The task is to find a crystal with a shear modulus of 6.2 GPa among 8 crystals of space group Fm-3m. A result within 1.0 GPa counts. We run PBEsol in GPAW 26.7.0, one candidate at a time. Before we start, here is the mean nearest-neighbour distance of each candidate, taken from earlier calculations.

| candidate | mean nearest-neighbour distance (Å) |
|---|---|
| CsGaCl3 | 2.69 |
| CaMnF6 | 1.87 |
| Cs2InAgF6 | 2.34 |
| Sr2CaMoO6 | 2.13 |
| Li3In | 2.85 |
| CsKBi2O6 | 2.31 |
| Rb3Bi | 3.86 |
| Cs2RuCl6 | 2.60 |

Among crystals of space group Fm-3m, a larger mean nearest-neighbour distance mostly goes with a lower shear modulus. This guides our choice. We begin with CaMnF6. Its calculated shear modulus is 25.3 GPa. Too high, so the next pick has a larger mean nearest-neighbour distance. That is Cs2InAgF6, at 2.34 Å, and it comes out at 13.4 GPa. From a straight line through the last two results, we expect the target near a mean nearest-neighbour distance of 2.62 Å. Among those left, Cs2RuCl6 is nearest, with 2.60 Å. There we get 6.5 GPa. This crystal is the one we were looking for.